This section follows a search for the pressure at which the lattice parameter a of Al (fcc) equals 3.9309 Å within 0.0040 Å, using r2SCAN in VASP 6.6.1. The calculations can only be run at the following settings: 0, 1.5, 3, 4.5 and 6 GPa.

The first run, at 0 GPa, gives 3.9892 Å. As pressure usually shortens the lattice parameters, and the present value is too high, the search moves towards 3 GPa. With this setting we obtain 3.9496 Å. A linear estimate based on the last two runs places the target at roughly 4.4 GPa. At 4.5 GPa, the closest setting we can use, the result is 3.9316 Å. Since this lies within the tolerance, no further runs are needed. In total the search took three runs.

The table below lists every run described above, in the order in which it was made.

```
pressure (GPa)   a (Å)
0               3.9892
3               3.9496
4.5             3.9316
```